Target mean nearest-neighbour distance for ZrCl2 (single layer): a search over the share of Cl replaced by F

I looked for the share of Cl replaced by F at which the mean nearest-neighbour distance of ZrCl2 (single layer) reaches 2.24 Å, within 0.01 Å, by calculating it with PBEsol in Quantum ESPRESSO. Only 0, 33.3, 66.7, 83.3 and 100 % can be used as settings.

I started at 0 %, which gives 2.57 Å.

First run: an extreme setting, and the value is too high. There is nothing further out in that direction, so the search moves the other way. 66.7 % gives 2.31 Å.

A straight line through the last two runs reaches the target at about 85 %. The nearest available setting is 83.3 %, which gives 2.27 Å.

A linear estimate from the last two points gives about 96 %, so I chose the nearest available setting, 100 %. This yields 2.24 Å.

This falls within the tolerance, which ends the search after four runs.